**The biaxial strain in the (0001) plane that gives MgZnSe2 (P3m1) a chosen band gap**

The target is a band gap of 1.315 eV for MgZnSe2 (P3m1), within 0.009 eV. The setting to vary is biaxial strain in the (0001) plane. Each run uses LDA (VWN) in FLEUR MaX-R8.1. Before these calculations, the structures were relaxed. The method for that step was PBEsol. The settings at which a calculation may be performed are restricted to -1.6, -0.8, 0, +0.8 and +1.6 %.

At 0 %, the first run yields 1.460 eV.

The value is too high. With one run, the direction is open. A second run at -0.8 % yields 1.483 eV.

The last change moved away from the target. The next run goes the other way, to +1.6 %. It yields 1.318 eV.

This is within the tolerance. The search ends here.

All runs are collected in the table below. The order is the order of calculation.

| strain (%) | band gap (eV) |
|---|---|
| 0 | 1.460 |
| -0.8 | 1.483 |
| 1.6 | 1.318 |